This problem asks for the biaxial strain in the (001) plane that brings the volume per atom of CaGa4O7 (C2/c) to 13.851 Å³, within 0.030 Å³. Each run is a PBE calculation in the unnamed plane-wave code. Calculations can be carried out only at the following settings: -2, -1, 0, +1 and +2 %.

The first run, at 0 %, gives 14.031 Å³.

The current value is too high. It is known that stretching a crystal usually gives it more volume, so the search continues with -1 %, which yields 13.858 Å³. This lies within the tolerance of the target value, and no further runs are needed.